## Search over biaxial strain in the (100) plane for a target minimum direct gap of ZrGe3O8 (C222)

The minimum direct gap of ZrGe3O8 (C222) should reach 2.69 eV within 0.01 eV. The biaxial strain in the (100) plane is varied to find the point. Method: PBEsol, program: GPAW. The choice is limited to -3, -2, -1 and 0 %. Runs at other settings are not possible.

The first run is at 0 %. It gives 2.57 eV. Run one was at an extreme setting. The value was below the target. Only one direction is left to search. -2 % was tried next. Result: 2.69 eV. This is within the tolerance. The search ends here.